For ZrBrN (Pmmn), we look for the biaxial strain in the (001) plane giving a minimum direct gap of 2.245 eV, accepting results within 0.020 eV. The calculations use LAK in VASP. The geometries used here were obtained from an earlier relaxation with r2SCAN+D3(BJ). The permitted settings are fixed at -1.6, -0.8, 0, +0.8 and +1.6 %, and no other values can be requested.

At 0 %, the initial run yields 2.399 eV. Too high. A single run cannot indicate the direction of change, so we try -0.8 % next, which gives 2.477 eV. The last two runs, joined by a straight line, point to about +1.58 %. Running at the nearest available setting, +1.6 %, gives 2.248 eV. As this falls within the tolerance, the search is complete after three runs.

The table below lists every run described above, in the order in which it was carried out.

| strain (%) | minimum direct gap (eV) |
|---|---|
| 0 | 2.399 |
| -0.8 | 2.477 |
| 1.6 | 2.248 |